At which biaxial strain in the (001) plane does the strain normal to the plane of KTaO3 (cubic perovskite) come to -0.315 %, within 0.070 %? Calculations with PBEsol, carried out in VASP, are used to answer this. Calculations can be carried out only at the following settings: -2, -1, +1 and +2 %.

Starting at -1 %, the calculation gives 0.351 %.
The current value is too high. It is known that a crystal that is stretched in a plane usually gets thinner across it, so the search continues with +1 %, which yields -0.334 %.
This lies within the tolerance of the target value, and no further runs are needed.
By interpolation between the runs, a value of exactly -0.315 % corresponds to about +0.94 %.